We had 8 crystals with the zinc-blende structure and wanted one with a band gap of 1.84 eV, give or take 0.10 eV. Each candidate took its own PBEsol+D3(BJ)-ATM calculation in the unnamed code, one after the other.

The table below gave the volume per atom for every candidate, taken from earlier calculations.

| candidate | volume per atom (Å³) |
|---|---|
| HgSe | 28.0 |
| GaN | 11.2 |
| AlN | 10.3 |
| BeS | 13.8 |
| AlSb | 28.4 |
| AlAs | 22.3 |
| HgTe | 33.4 |
| ZnTe | 27.0 |

Earlier results for crystals with the zinc-blende structure showed that those with a larger volume per atom mostly had a smaller band gap. We used that to guide the choice.

We picked HgSe to start with, and it came out at 0.00 eV. Since the result was below the target, we moved to a smaller volume per atom and took GaN (11.2 Å³), which gave 1.79 eV. So this crystal was the one, and the search ended.